Which strain along [1-100] under uniaxial stress brings the transverse strain of TaSn4S10 (P-3m1) to 0.45 %, within 0.04 %, can be answered with rVV10 calculations in the unnamed plane-wave code, and that is what was done here. The calculations can only be done at -1.6, -0.8, +0.8 and +1.6 %, not at values in between.

The first run, at -0.8 %, gives 0.23 %. At this point the result is too low. We know that a crystal that is stretched in one direction usually shrinks across it, so the search moves to -1.6 %, and that run gives 0.46 %.

That falls within the tolerance, so no further runs are needed. For exactly 0.45 %, the interpolation between runs points to roughly -1.565 %.